Ba2HfTiO6 (P4/mmm): setting the volume per atom with the biaxial strain in the (001) plane

We want to find the biaxial strain in the (001) plane at which Ba2HfTiO6 (P4/mmm) has a volume per atom of 14.3 Å³, give or take 0.1 Å³. To find it, we run PBEsol calculations in GPAW 26.7.0. The available settings are limited to 0, +1.2, +2.4 and +3.6 %.

Starting at +1.2 %, the result is 13.8 Å³. Our current value is too low, and stretching a crystal usually gives it more volume. The search therefore moves to +2.4 %, which gives 14.1 Å³. A straight line through the last two runs reaches the target at about +3.2 %. The nearest setting available is +3.6 %, which gives 14.3 Å³. That is within the tolerance, so the search ends here.